The task is to find the biaxial strain in the (0001) plane at which the mean nearest-neighbour distance of Zr2NbN3 (P-3m1) reaches 2.2476 Å, within 0.0010 Å, using PET-MAD-S 1.6 calculations in UPET. Runs are possible at -2, -1, 0, +1 and +2 % only, so the answer has to be one of these settings.

With the setting at +2 %, the first result is 2.2752 Å. So far the result is too high, and because stretching a crystal usually moves its atoms apart, the search moves to 0 %. There the calculation gives 2.2594 Å. Further along in the same direction, the run at -2 % gives 2.2478 Å. Here the target of 2.2476 Å is met within the tolerance, after three runs in total.